A target electron mean free path at 300 K among crystals that contain silver

We have 10 crystals that contain silver. We want one whose electron mean free path at 300 K is 11.2 nm, give or take 2.0 nm. Candidates are calculated one by one with r2SCAN in the unnamed plane-wave code. Below is the Fermi velocity for each candidate. These values come from earlier calculations.

```
candidate  structure  mean Fermi velocity (×10⁵ m/s)
GaAgPtRu       F-43m                           3.775
AlCu2Ag         P4mm                          11.360
Ag3Au         I4/mmm                          13.293
Cu3Ag         I4/mmm                          11.517
AlAg       NiAs type                           8.578
Ag3Pt         I4/mmm                          10.092
InAg3          P-3m1                          11.267
Ag3Sn         I4/mmm                           9.584
Ag3Pd         I4/mmm                          11.080
AgRu3         I4/mmm                           3.823
```

We use a rule from earlier results for crystals that contain silver. A higher Fermi velocity usually comes with a longer electron mean free path at 300 K. This guides the choice. Our first choice is Ag3Pd. The calculation gives 63.0 nm. The result is above the target. We move to GaAgPtRu, with a lower Fermi velocity of 3.775 ×10⁵ m/s. Its result is 4.9 nm. Drawing a straight line through the last two results suggests a Fermi velocity of about 4.567 ×10⁵ m/s. Next is AgRu3, which comes nearest with 3.823 ×10⁵ m/s. It returns 2.3 nm. Against the rule of thumb, AgRu3 takes us further from the target. The Fermi velocity is clearly not the only factor. We keep going. A higher Fermi velocity should bring the value up. So we try Ag3Sn, at 9.584 ×10⁵ m/s. The result is 11.8 nm. This is the crystal we were looking for.